# The strain along [0001] under uniaxial stress needed for a chosen volume per atom in InP (wurtzite)

Target: a volume per atom of 25.797 Å³ for InP (wurtzite), with a tolerance of 0.030 Å³. We vary the strain along [0001] under uniaxial stress and calculate each case with PBEsol in GPAW 26.7.0. The available runs are at 0, +1.2, +2.4 and +3.6 % only.

Run one, at 0 %: 25.263 Å³. So far the result is too low. The physics helps here: stretching a crystal usually gives it more volume. Following that, we run +1.2 % and obtain 25.429 Å³.

From the last two runs, a straight line gives about +3.9 %. Closest available is +3.6 %, which gives 25.779 Å³. The result matches 25.797 Å³ within the tolerance, which ends the search after three runs.